**Matching a target ionisation energy within films that contain bismuth**

Sought is a crystal among 11 films that contain bismuth whose ionisation energy lies within 0.10 eV of 5.59 eV. Calculations use PBEsol in VASP 6.6.1, one candidate after another.

Known band gaps of the candidates, from earlier calculations, are listed below.

```json
[
  {"candidate": "Li9BiSb2(001)", "crystal structure": "Immm", "film": "20.8 Å", "band gap (eV)": 0.7},
  {"candidate": "BiSbTe2Se(010)", "crystal structure": "Cm", "film": "4.2 Å", "band gap (eV)": 1.2},
  {"candidate": "Tl2BiSbSe4(010)", "crystal structure": "C2/m", "film": "4.2 Å", "band gap (eV)": 1.5},
  {"candidate": "LaBiTeO2(101)", "crystal structure": "–", "film": "8 Å, La at the surface", "band gap (eV)": 1.2},
  {"candidate": "Bi2TeO2(101)", "crystal structure": "I4/mmm", "film": "3.8 Å", "band gap (eV)": 0.9},
  {"candidate": "InBiS3(010)", "crystal structure": "P2_1/m", "film": "7.7 Å", "band gap (eV)": 1.8},
  {"candidate": "Li3Bi(0001)", "crystal structure": "P6_3/mmc", "film": "16.9 Å", "band gap (eV)": 0.6},
  {"candidate": "MgTiBi2O6(11-20)", "crystal structure": "R-3", "film": "8.5 Å", "band gap (eV)": 1.6},
  {"candidate": "AgBiS2(11-20)", "crystal structure": "R-3m", "film": "8.3 Å", "band gap (eV)": 1.7},
  {"candidate": "Bi2SO2(100)", "crystal structure": "Pnnm", "film": "5.7 Å", "band gap (eV)": 1.1},
  {"candidate": "NaBiS2(11-20)", "crystal structure": "R-3m", "film": "6.1 Å", "band gap (eV)": 0.5}
]
```

For films that contain bismuth, earlier results suggest that a larger band gap mostly comes with a higher ionisation energy. The candidates are picked with this in mind.

First comes Bi2TeO2(101). Its ionisation energy is 4.62 eV. Too low. Next is BiSbTe2Se(010), chosen for its larger band gap of 1.2 eV, and it gives 4.82 eV. That is too low, so a crystal with a larger band gap comes next: Tl2BiSbSe4(010), with a band gap of 1.5 eV. It gives 4.86 eV. To bring the value up, AgBiS2(11-20) is taken next, since its band gap is larger (1.7 eV). The result is 5.22 eV. Since the value is too low, the search moves to a larger band gap. The choice is InBiS3(010) (1.8 eV), which gives 5.66 eV. This is the crystal that was looked for, so the search ends here.